Using UPET 0.3.1 with PET-OMat-S+D3(BJ), candidates among 10 crystals that contain tellurium are calculated one by one until one has a formation energy of -0.37 eV/atom, within 0.03 eV/atom. Earlier calculations give the volume per atom of each candidate:

| candidate | structure | volume per atom (Å³) |
|---|---|---|
| CdTe | wurtzite | 34.714 |
| Mg4Zn4TeSe7 | Pm | 25.001 |
| WTeS | R3m | 20.635 |
| In2BiSbTe6 | Cm | 31.076 |
| MgMnTe2 | Pmn2_1 | 31.805 |
| Bi2TeSeS | C2/m | 29.136 |
| Hg2TeSe | R3m | 32.350 |
| Sc2BiSbTe2Se4 | Cm | 26.451 |
| Zn4Te2SeS | P-42m | 24.499 |
| Cd2Sb2Te5 | P-3m1 | 29.486 |

For crystals that contain tellurium, earlier results link a larger volume per atom with a higher formation energy in most cases. Candidates are picked with this in mind.

The first calculation, for Sc2BiSbTe2Se4, gives -0.94 eV/atom.

The result lies below the target. The next candidate therefore has a larger volume per atom: CdTe, at 34.714 Å³, which gives -0.35 eV/atom.

Close enough to -0.37 eV/atom, so this crystal is the answer. Stopped after two runs.